We want the pressure at which Zr4Ru2N (Fd-3m) has a density of 9.0 g/cm³, give or take 0.1 g/cm³. The runs below use PET-OMat-S+D3(BJ) in UPET 0.3.1. For this one, runs can be done at 0, 4, 8 and 16 GPa and nowhere in between.

The first run, at 0 GPa, gives 8.4 g/cm³. The value so far is too low. Since pressure raises the density, the next setting to try is 8 GPa, and that gives 8.7 g/cm³.

A straight line through the last two runs reaches the target at about 16.0 GPa. The nearest available setting is 16 GPa, which gives 9.0 g/cm³. That meets the target within the tolerance, and the search ends here.